Using HSEsol in VASP, we calculate the band gap of 10 crystals that contain boron one at a time until one reaches 4.780 eV, within 0.200 eV. Before these calculations, the crystal structures had been relaxed with rev-vdW-DF2. The known mean atomic mass of each candidate is shown below.

| candidate | mean atomic mass (u) |
|---|---|
| GaB3As2N2 (Pmm2) | 35.00 |
| BSbN2 (P-6m2) | 40.15 |
| AlB5N6 (Pm) | 13.76 |
| AlB5P6 (Pm) | 22.24 |
| B2AsN (P-6m2) | 27.64 |
| AlBN2 (Pmmn) | 16.45 |
| BN (P6_3/mmc) | 12.41 |
| B2PN (P-6m2) | 16.65 |
| AlB2N3 (R-3c) | 15.10 |
| BSb (P6_3/mmc) | 66.28 |

The choice of candidates is guided by earlier results for crystals that contain boron, in which a higher mean atomic mass usually came with a smaller band gap.

The first candidate is B2AsN, and its band gap comes out as 0.000 eV.

Being below the target, this result leads us to BN, which has a lower mean atomic mass of 12.41 u. The calculation returns 4.773 eV.

This crystal is therefore the one being looked for, and the search stops.